For In2O3 (R-3c), the biaxial strain in the (10-10) plane is changed until the strain normal to the plane comes to 0.502 %, within 0.090 %. Method: PBE. Program: VASP. Runs are available only at -1, -0.5, +0.5 and +1 %.

First run: −1 %, giving 0.929 %. The value so far is too high. Since a crystal that is stretched in a plane usually gets thinner across it, the next setting is +0.5 %. It gives −0.451 %.

A straight line through the last two runs reaches the target at about −0.54 %. The nearest setting available is −0.5 %. It gives 0.461 %. That is close enough to 0.502 %. Search done after three runs.